# Screening films with (010) faces that contain phosphorus for a target electron affinity

Calculations with PBEsol in GPAW are run on 14 films with (010) faces that contain phosphorus in turn. The aim is an electron affinity of 4.45 eV. The tolerance is 0.05 eV.

The table below gives the known band gap of each candidate. The values are taken from earlier calculations.

<table>
<tr><th>candidate</th><th>crystal structure</th><th>film</th><th>band gap (eV)</th></tr>
<tr><td>MgSiP2(010)</td><td>Pna2_1</td><td>4.0 Å</td><td>1.65</td></tr>
<tr><td>RuP2(010)</td><td>Pnnm</td><td>11.7 Å</td><td>0.41</td></tr>
<tr><td>B4PN3(010)</td><td>Cm</td><td>6.8 Å</td><td>2.00</td></tr>
<tr><td>In4AsP3(010)</td><td>Cm</td><td>10.5 Å</td><td>1.18</td></tr>
<tr><td>AlGa5P6(010)</td><td>Cm</td><td>11.5 Å</td><td>1.05</td></tr>
<tr><td>Si2P2S(010)</td><td>Cmc2_1</td><td>12.5 Å</td><td>1.21</td></tr>
<tr><td>Al5InAs3P3(010)</td><td>Cm</td><td>12.0 Å</td><td>0.99</td></tr>
<tr><td>GaIn2P3(010)</td><td>Imm2</td><td>6.1 Å</td><td>0.55</td></tr>
<tr><td>Ga5AsP4(010)</td><td>Cm</td><td>3.9 Å</td><td>1.80</td></tr>
<tr><td>Cd2AsP(010)</td><td>–</td><td>8 Å, P at the surface</td><td>0.65</td></tr>
<tr><td>Al2BAs2P(010)</td><td>–</td><td>11 Å, P at the surface</td><td>0.61</td></tr>
<tr><td>In3SbAsP(010)</td><td>Imm2</td><td>10.9 Å</td><td>0.50</td></tr>
<tr><td>Al2GaP3(010)</td><td>Imm2</td><td>5.8 Å</td><td>0.49</td></tr>
<tr><td>AlInAsP(010)</td><td>Cc</td><td>12.2 Å</td><td>1.15</td></tr>
</table>

For films with (010) faces that contain phosphorus, earlier results show a trend. Where the band gap is larger, the electron affinity is mostly smaller. The choice of candidates follows this trend.

The search starts with In4AsP3(010). The result is 4.05 eV. The value falls short of the target. A crystal with a smaller band gap is chosen next: Cd2AsP(010), at 0.65 eV. It gives 4.11 eV. The result lies below the target. The search moves to a smaller band gap. The next candidate is RuP2(010), with 0.41 eV. It yields 5.04 eV. From the two latest results, a linear estimate puts the target at a band gap of 0.56 eV. The next candidate is GaIn2P3(010), whose band gap is 0.55 eV. The calculation gives 4.47 eV. The target of 4.45 eV is met by this crystal. The search stops after four runs.